### Finding the biaxial strain in the (001) plane that gives LiH (rock salt) the wanted in-plane stress

We want to know at what biaxial strain in the (001) plane the in-plane stress of LiH (rock salt) comes to 1.8 GPa, give or take 0.2 GPa. To find out, we run AM05 in SIESTA. Calculations are limited to this set: -2, -1, +1 and +2 %.

Starting at -1 %, we obtain -1.0 GPa.

A value that is too low has to be corrected, and because more stretching needs more tensile stress, the correction means going to +1 %. That run gives 0.9 GPa.

The linear estimate from the last two runs is about +1.9 %. At +2 %, the nearest available setting, we get 1.7 GPa.

The result lies within the tolerance, which completes the search.